### How a crystal with a target ionisation energy is picked out from films that contain aluminium

Among 11 films that contain aluminium, the one with an ionisation energy of 5.565 eV is to be found, to within 0.030 eV. The candidates are calculated one at a time in GPAW with r2SCAN. Before the search is started, the known values of band gap for the candidates are listed, taken from earlier calculations.

```
candidate          crystal structure    film  band gap (eV)
Al5GaSb6(010)                     Cm   6.6 Å           0.30
AlInO3(11-20)                    R3c   5.2 Å           2.15
AlGa2As3(010)                   Imm2  12.1 Å           1.28
Al2BAsP2(100)                   Imm2   9.2 Å           1.18
AlGeP(11-20)                    P3m1   3.9 Å           1.30
GaAlSb2(010)                  Pmc2_1   7.5 Å           1.00
Al2AsN(010)                       Cm   3.6 Å           2.73
Al3AsPN(11-20)                  P3m1   7.3 Å           1.74
AlIn2SbAs2(11-20)               P3m1   8.6 Å           1.24
GaAlAs2(11-20)                  P3m1  16.0 Å           1.49
AlInSbP(11-20)                   R3m   4.3 Å           1.96
```

For films that contain aluminium, the band gap and the ionisation energy have mostly risen together in earlier results: a larger band gap went with a higher ionisation energy. The next candidate is chosen on this basis.

The search is started with Al5GaSb6(010). Its ionisation energy comes out as 5.076 eV. The result lies below the target. For this reason GaAlSb2(010) is taken next, as its band gap is larger (1.00 eV). A value of 4.947 eV is obtained. The result for GaAlSb2(010) has moved away from the target, against the rule of thumb. So band gap is not all that counts, and the search is continued. A larger band gap should bring the value up, so AlInSbP(11-20) is chosen, with 1.96 eV. Its result is 5.553 eV. This crystal is therefore the one that was looked for, and the search is complete.